Which of 11 crystals of space group R-3m has a minimum direct gap of 2.8 eV, within 0.1 eV? The minimum direct gap is calculated for one candidate at a time with r2SCAN in GPAW.

Earlier calculations give the formation energy of each candidate:

| candidate | formation energy (eV/atom) |
|---|---|
| NaBiF4 | -2.67 |
| SrCN2 | -1.00 |
| NaBiTe2 | -0.64 |
| Li4CdP2 | -0.62 |
| TaCuN2 | -0.69 |
| MgZnO2 | -2.24 |
| CsPt2Te3 | -0.74 |
| Li7Cu2N3 | -0.37 |
| NaPt2S3 | -0.75 |
| MgCdS2 | -1.20 |
| Ca2BrN | -1.67 |

In earlier results on crystals of space group R-3m, the minimum direct gap was mostly smaller for those with a higher formation energy. This trend guides the choice.

1. MgZnO2 is calculated first and gives 3.7 eV.
2. The last result is above the target, so Ca2BrN follows, whose formation energy of -1.67 eV/atom is higher. It yields 2.8 eV.

After two runs, Ca2BrN reaches 2.8 eV, close enough to 2.8 eV.